We want the share of Si replaced by Pb at which the lattice parameter a of SiSn (Cm) comes to 15.71 Å, give or take 0.10 Å, and we are finding it with PET-OMat-S in UPET. Only 0, 25, 50, 75 and 100 % are open to us as settings for the runs.

First up is the run at 100 %, which gives 16.07 Å. A value that is too high from the very end of the range narrows things down to one side. Our next run therefore used 50 %, and it returned 15.14 Å. A straight line through the last two runs reaches the target at about 81 %. The nearest setting we can use is 75 %, which gives 15.65 Å. We are now within the tolerance of the target, so no further runs are needed. In total the search took three runs.